### Search over biaxial strain in the (11-20) plane for a target strain normal to the plane of Mg4Ta2O9 (P-3c1)

The target was a strain normal to the plane of -1.604 %, within 0.200 %, for Mg4Ta2O9 (P-3c1), to be reached by choosing the biaxial strain in the (11-20) plane. The calculations were done with r2SCAN in VASP 6.6.1. Runs were possible only at -2.4, -1.2, +1.2 and +2.4 %.

The first run, at -1.2 %, gave 0.850 %. The last value was too high. The next setting, +1.2 %, was taken from the side indicated by the fact that a crystal that is stretched in a plane usually gets thinner across it, and the run gave -0.838 %.

A linear estimate from the last two runs put the target at about +2.3 %, so the next run was at +2.4 %, the closest setting available. It gave -1.663 %. The result matched the target of -1.604 % within the tolerance, and no further runs were made.